The aim is to find the pressure at which the lattice parameter c of KLaHf2O6 (P4/mmm) comes to 8.2614 Å, within 0.0040 Å, using MACE-MPA-0+D3(BJ) calculations in MACE. Calculations can be carried out only at the following settings: 0, 1.5, 3 and 6 GPa.

At 1.5 GPa, the first run gives 8.2437 Å. Physically, pressure usually shortens the lattice parameters. The value so far being too low, the next run uses 0 GPa and produces 8.2630 Å. The search is complete, since this value is within the tolerance. By interpolation, the setting for exactly 8.2614 Å is about 0.12 GPa.